Target: a density of 5.327 g/cm³ for AlGa2InSbAs3 (Pmm2), within 0.010 g/cm³. The setting varied is biaxial strain in the (010) plane, and the density is calculated with PBEsol using VASP. Runs are available only at -4.5, -3, -1.5 and 0 %.

A first calculation at 0 % returns 5.129 g/cm³. So far the value is too low, and stretching a crystal usually lowers its density. On that basis −1.5 % is next. Outcome: 5.235 g/cm³. From the last two points, a linear estimate places the target at about −2.8 %. The run at −3 %, the closest setting, returns 5.334 g/cm³. That is within tolerance of the target, so the search stops here.